### Searching crystals of space group C2/m for a given longitudinal speed of sound

We seek, among 15 crystals of space group C2/m, a crystal whose longitudinal speed of sound is 7.1 km/s, to within 0.2 km/s. Candidates are calculated one after another with PBE in VASP. The table below lists the volume per atom of each candidate, as known from earlier calculations.

```
candidate	volume per atom (Å³)
CaMg2AsN	21.688
Mg3SbAs	24.226
NiBi2	24.407
ZnSiO3	9.839
Mg3SnPb2Se6	25.146
Hf5NbC6	12.297
AlIn2Cu3O6	12.930
Sc3Al2GaN6	10.219
Na2LiCo3O6	9.241
Na3Ag2Cl5	22.591
NaLi2Rh3O6	10.240
Rb4PdPtC4	27.267
Sc3AlGa2N6	10.436
Pb6SeS5	27.408
NaNiO2	10.246
```

Among crystals of space group C2/m, a larger volume per atom has in earlier results mostly gone together with a lower longitudinal speed of sound. The search draws on this tendency.

1. For NiBi2, the first candidate, the calculation yields 2.6 km/s.
2. Too low a result points to a crystal with a smaller volume per atom. The choice is Na2LiCo3O6, with 9.241 Å³. It yields 7.2 km/s.

The result falls within the tolerance around the target. This crystal is therefore the one looked for, found after two runs.